## Finding the biaxial strain in the (001) plane that gives Si2GeO6 (C222) a chosen in-plane stress

The question was at which biaxial strain in the (001) plane the in-plane stress of Si2GeO6 (C222) reached 2.1 GPa, within 0.2 GPa. We answered it with r2SCAN calculations in VASP. We could run the calculations at -1.6, -0.8, +0.8 and +1.6 % and at no other settings.

The search began at -0.8 %, which gave -1.0 GPa. We had a value that was too low. The physics was clear: more stretching needs more tensile stress. So +0.8 % came next. Its result was 1.0 GPa. We drew a straight line through the last two results. It hit the target near +1.68 %. We ran the closest setting, +1.6 %, and got 2.0 GPa. The result was close enough to the target of 2.1 GPa. The search ended after three runs.

Here is the full record of runs, from first to last.

```
strain (%)  in-plane stress (GPa)
-0.8                         -1.0
0.8                           1.0
1.6                           2.0
```